Target: a volume per atom of 17.052 Å³ for Ti4CdP4S (I4/mmm), within 0.100 Å³, reached by adjusting the pressure. Method: PBEsol, in SIESTA. Calculations are available only at the following settings: 0, 4, 8 and 16 GPa.

We begin at 16 GPa, which yields 16.157 Å³.

So far the result is too low. It is known that pressure lowers the volume per atom. The search therefore continues with 8 GPa, and the calculation returns 17.076 Å³. With this the target of 17.052 Å³ is met within the tolerance, and the search is complete.